Which of the crystals of four elements has the wanted maximum atomic spin moment

Problem: which of the 13 crystals of four elements has a maximum atomic spin moment of 2.42 μB, to within 0.10 μB? The maximum atomic spin moment is calculated with r2SCAN in the unnamed plane-wave code, one candidate at a time. Structural relaxation had been carried out beforehand with LDA.

The candidates and their densities of states near the Fermi level, as found in earlier calculations, are given in the table.

| candidate | structure | DOS within 0.2 eV of the Fermi level (states/eV per atom) |
|---|---|---|
| Mn2FeCoB4 | Pm | 0.4 |
| CaMn2AsP | P3m1 | 0.6 |
| MnCoNi3Pt3 | P-4m2 | 1.2 |
| Fe3CoNiPt | P3m1 | 0.6 |
| CsTiSeS | Pmm2 | 0.3 |
| BaCaRu2O6 | Imm2 | 0.3 |
| BaSrRu2O6 | Imm2 | 0.2 |
| BaRu2PbO6 | Imm2 | 0.2 |
| Fe3NiPdPt | P3m1 | 0.6 |
| La2Mn3AuSi4 | P-4m2 | 0.4 |
| CoNiPt2Si2 | R-3m | 0.3 |
| Ti2Sn2Pb3C3 | R3m | 0.4 |
| Mn6ZnGeC2 | P4/mmm | 0.6 |

Earlier results for crystals of four elements show that those with a higher density of states near the Fermi level mostly have a larger maximum atomic spin moment. This guides the choice.

The calculation for Mn2FeCoB4, taken first, gives 1.87 μB. Too low, so CaMn2AsP is tried next, with its higher density of states near the Fermi level of 0.6 states/eV per atom. Result: 2.44 μB. That is close enough to the target, so this crystal is the answer.